At which pressure does the maximum atomic spin moment of VPb2BiO6 (P4/mmm) reach 0.906 μB, within 0.007 μB? To answer this, we ran PBEsol calculations in SIESTA. Runs exist for 0, 3, 6 and 12 GPa and for no other settings.

The search begins at 0 GPa, with a result of 0.883 μB. At the end of the range, the first run gave a value that is too low. That leaves settings on one side only. Next is 3 GPa, which gives 0.904 μB. This lands within the tolerance around the target of 0.906 μB, so no further runs are needed.